**Finding the biaxial strain in the (001) plane that gives WAs2 (C2/m) the wanted mean nearest-neighbour distance**

What we want is the biaxial strain in the (001) plane at which WAs2 (C2/m) has a mean nearest-neighbour distance of 2.5480 Å, give or take 0.0010 Å. To find it, we run PBEsol calculations in the unnamed plane-wave code. Here the choice is fixed in advance: a run is possible at -1, -0.5, 0, +0.5 and +1 % and at no other setting.

Starting with 0 %, the result is 2.5363 Å. So far the result is too low. We know that stretching a crystal usually moves its atoms apart. That points us to +1 %, which comes out at 2.5506 Å.

Now we've bracketed it somewhere between 0 % and +1 %. The next run is at +0.5 %, between the two, and gives 2.5433 Å. Here the target, 2.5480 Å, is bracketed by +0.5 % and +1 %, and there is nothing available in between. Neither result is close enough. +1 % comes nearest, at 2.5506 Å. Interpolating linearly, the target would sit at roughly +0.82 %.

Now lining up the runs in the order they were made gives the following table.

| strain (%) | mean nearest-neighbour distance (Å) |
|---|---|
| 0 | 2.5363 |
| 1 | 2.5506 |
| 0.5 | 2.5433 |